We are looking for a crystal with a Debye temperature of 229.05 K, within 10.00 K, among 12 crystals that contain gallium. The Debye temperature of each candidate is calculated with SevenNet-0 in SevenNet, one by one. The table below gives the mean atomic mass, which is known for all candidates:

| candidate | structure | mean atomic mass (u) |
|---|---|---|
| YAl2GaO6 | R3 | 30.86 |
| GaAgSn2O6 | R3 | 51.10 |
| GaAs | NiAs type | 72.32 |
| Zr3Ga | Cu3Au type | 85.85 |
| AlGaIn2O6 | R3 | 42.23 |
| Sc2AlGa3In2O12 | R3 | 37.38 |
| Al3GaSb2As2 | Pm | 68.00 |
| AlGa2SbP2 | P3m1 | 58.36 |
| Mg3GaN | Pm-3m | 31.33 |
| AlGa9In2N12 | Cm | 43.84 |
| GaIn3Sb2P2 | R3m | 89.96 |
| MgGa2Se4 | I-4 | 68.52 |

For crystals that contain gallium, earlier results show that mean atomic mass and Debye temperature tend to move in opposite directions: a higher mean atomic mass mostly means a lower Debye temperature. We use this to pick the next candidate. The search begins with AlGa9In2N12, giving 532.90 K. That is too high, so the next pick has a higher mean atomic mass: Zr3Ga, at 85.85 u. It gives 178.46 K. Since the value falls short, we look for a lower mean atomic mass and choose GaAs, with 72.32 u. Its result is 118.24 K. The result for GaAs moved away from the target, against the rule of thumb, so the mean atomic mass is not all that counts. The search goes on. Since the value falls short, we look for a lower mean atomic mass and choose AlGa2SbP2, with 58.36 u. Its result is 281.75 K. Drawing a straight line through the last two points suggests a mean atomic mass of roughly 62.86 u. The nearest remaining candidate is Al3GaSb2As2 (68.00 u), which gives 249.64 K. The last two results, joined by a straight line, reach the target at a mean atomic mass of about 74.18 u. Among the remaining crystals, MgGa2Se4 is nearest with 68.52 u, giving 223.70 K. This crystal fits the target of 229.05 K, and the search ends here.